The task is to determine the biaxial strain in the (0001) plane that brings the volume per atom of Zr6NiTe2 (P-62m) to 22.1 Å³ ± 0.1 Å³, by calculations with RPBE in VASP. Runs can be performed at 0, +1.2, +2.4 and +3.6 % and at no other settings.

Starting at 0 %, the calculation returns 21.8 Å³. It is established that stretching a crystal usually gives it more volume. With the value so far too low, the search continues at +2.4 %. The result is 22.4 Å³. A linear estimate from the last two results puts the target near +1.2 %. The closest setting available, +1.2 %, gives 22.1 Å³. At +1.2 %, with 22.1 Å³, the target of 22.1 Å³ is met after three runs.